**Search among films that contain bismuth for a crystal with the wanted ionisation energy**

Aim: find among 11 films that contain bismuth one whose ionisation energy is 7.5 eV, within 0.1 eV. Candidates are run one by one with HSE06 in the unnamed plane-wave code. From earlier work, the band gap of each candidate is as follows.

| candidate | crystal structure | film | band gap (eV) |
|---|---|---|---|
| SrAgBiSe3(010) | P2_1/m | 8.4 Å | 2.0 |
| InBiO3(11-20) | R3c | 11.7 Å | 3.7 |
| LaBiTeO2(100) | I4mm | 6.1 Å | 0.7 |
| BiVO4(101) | I4_1/a | 4.7 Å | 4.6 |
| GaBiTeO6(11-20) | P312 | 10.4 Å | 3.6 |
| GaBiO3(001) | Pcca | 9.9 Å | 2.9 |
| LaBiO4(001) | C2/c | 10.3 Å | 2.3 |
| Sr2ZnBiP(010) | P2_1/m | 6.7 Å | 1.2 |
| NbBiO4(110) | Cmc2_1 | 11.3 Å | 3.9 |
| Sr2ScBiO6(11-20) | R-3 | 8.7 Å | 2.8 |
| Bi2SeO6(110) | Ccce | 8.0 Å | 4.0 |

Earlier results for films that contain bismuth show that those with a larger band gap mostly have a higher ionisation energy, which guides the choice here. Starting with LaBiO4(001): 6.7 eV. The value falls short, so we pick GaBiO3(001), with a larger band gap of 2.9 eV. Result: 5.2 eV. GaBiO3(001) went the wrong way, contrary to the rule of thumb. Clearly band gap does not settle the matter on its own, and we carry on. As the result is below the target, the next candidate should have a larger band gap. BiVO4(101), at 4.6 eV, comes out at 7.6 eV. That is the one. Three runs in all.